**Adjusting the minimum direct gap of AlN (wurtzite) by varying the strain along [11-20] under uniaxial stress**

Our question concerns AlN (wurtzite): for which strain along [11-20] under uniaxial stress is its minimum direct gap equal to 5.257 eV, within a tolerance of 0.020 eV? We answer it by calculation, using GPAW 26.7.0 with HSE06@PBE. The geometry of each crystal was fixed in advance by a relaxation with PBE. The calculations can be carried out only at the following settings: 0, +1.2, +2.4 and +3.6 %.

A first calculation is made at 0 %. The result is 5.388 eV.

Since the first run sat at the edge of the available settings and its value was too high, the remaining settings all lie on one side. Of these, +1.2 % is tried next and gives 5.294 eV.

The last step went in the right direction but not far enough, so we go further, to +3.6 %. This gives 5.103 eV.

The runs at +1.2 % and +3.6 % lie on either side of the target. We therefore choose +2.4 %, which lies between them, and obtain 5.199 eV.

The search ends without a setting that meets the tolerance. The target of 5.257 eV lies between the results for +1.2 % and +2.4 %, which are neighbouring settings, but neither result is close enough. The closer of the two is +1.2 %, with 5.294 eV. A straight line between the two results reaches the target at about +1.7 %.